Selecting from crystals of space group I4/mcm by band gap

Among 11 crystals of space group I4/mcm, we look for one with a band gap of 2.752 eV within 0.100 eV. PBE calculations in Quantum ESPRESSO handle one candidate after the other. The table below shows the formation energy of each candidate, as found in earlier calculations.

```
candidate  formation energy (eV/atom)
ScAlO3                          −3.06
PdPb2                           −0.20
NaAuF4                          −1.72
Al3Mo5                          −0.15
SrCu2B2O6                       −1.89
CsAgF3                          −1.88
MgTiO3                          −2.70
YAlO3                           −3.25
LaAlO3                          −3.27
MgPbSe2                         −0.77
CuIr2                            0.41
```

This trend holds for crystals of space group I4/mcm in earlier results: as the formation energy gets higher, the band gap mostly gets smaller. It guides which candidate comes next. The first candidate is CsAgF3, with a band gap of 0.000 eV. That is too low, so the next candidate has a lower formation energy: LaAlO3, at −3.27 eV/atom. It gives 3.562 eV. A straight line through the last two results puts the target at a formation energy of about −2.95 eV/atom. Among the remaining candidates, ScAlO3 comes nearest (−3.06 eV/atom), and it gives 2.786 eV. This is the crystal the search looks for, so the search stops.